At what biaxial strain in the (111) plane does the mean nearest-neighbour distance of BAs (zinc blende) come to 2.0488 Å, within 0.0020 Å? Calculations with PBEsol in GPAW 26.7.0 answer this. The computed data cover only the settings -2.4, -1.2, 0, +1.2 and +2.4 %.

Initially, at 0 %, the value is 2.0674 Å.

The result is too high, and because stretching a crystal usually moves its atoms apart, the correction points toward -1.2 %. The run there gives 2.0489 Å.

This meets the target within the tolerance and concludes the search.